The aim is to find, among 12 films with (010) faces that contain carbon, a crystal whose ionisation energy is 5.472 eV to within 0.050 eV. The ionisation energy was computed with PBE in GPAW, one candidate at a time.

For each candidate, the band gap is already known from earlier calculations, as listed below.

```json
[
  {"candidate": "Si2TeC2O7(010)", "crystal structure": "–", "film": "8 Å, Te at the surface", "band gap (eV)": 1.58},
  {"candidate": "HfTi2Si3C6(010)", "crystal structure": "Cm", "film": "9.7 Å", "band gap (eV)": 0.67},
  {"candidate": "Si3Ge3SnC(010)", "crystal structure": "Cm", "film": "3.8 Å", "band gap (eV)": 0.72},
  {"candidate": "Ge2Sn2C(010)", "crystal structure": "Cm", "film": "3.9 Å", "band gap (eV)": 0.57},
  {"candidate": "Si2Ge2SnC(010)", "crystal structure": "Cm", "film": "3.7 Å", "band gap (eV)": 0.74},
  {"candidate": "SiGe2Sn3C6(010)", "crystal structure": "Cm", "film": "15.3 Å", "band gap (eV)": 0.48},
  {"candidate": "ZrSiC2(010)", "crystal structure": "Pmc2_1", "film": "6.2 Å", "band gap (eV)": 0.28},
  {"candidate": "Si5SnC2(010)", "crystal structure": "Cm", "film": "3.6 Å", "band gap (eV)": 0.89},
  {"candidate": "SiCO4(010)", "crystal structure": "–", "film": "8 Å, O at the surface", "band gap (eV)": 5.60},
  {"candidate": "Si3Ge3Sn2C2(010)", "crystal structure": "Cm", "film": "3.8 Å", "band gap (eV)": 0.80},
  {"candidate": "SiGe2C3(010)", "crystal structure": "Cm", "film": "6.4 Å", "band gap (eV)": 0.28},
  {"candidate": "Si2SeC2O7(010)", "crystal structure": "–", "film": "8 Å, Se at the surface", "band gap (eV)": 2.32}
]
```

Among films with (010) faces that contain carbon, a larger band gap mostly goes with a higher ionisation energy, according to earlier results. This guides which candidate to try next. We started with Ge2Sn2C(010), which gives 4.506 eV. The result falls short of the target, which points to a crystal with a larger band gap. For Si2SeC2O7(010), with 2.32 eV, the value is 5.590 eV. A straight line through the last two results puts the target at a band gap of about 2.13 eV. Of the candidates left, Si2TeC2O7(010) comes nearest (1.58 eV), and it gives 4.939 eV. We ended the search at this point. Both the values obtained so far and the rule used to pick candidates indicate that the wanted crystal should have a band gap between 1.58 eV and 2.32 eV. No candidate left untried lies in this window. The nearest value came from Si2SeC2O7(010) (5.590 eV).